The question was which biaxial strain in the (001) plane brings the volume per atom of Mg3Zn2Cd3O8 (Pmm2) to 11.117 Å³, give or take 0.040 Å³. I answered it with MACE-MPA-0 runs in MACE 0.3.16. We can only run it at -3, -1.5, 0, +1.5 and +3 %.

I began with a run at 0 %. It came out at 11.321 Å³. So far the value is too high. Since stretching a crystal usually gives it more volume, the next setting should be -1.5 %. It gives 11.129 Å³. This lies within the tolerance of the target. The search took two runs.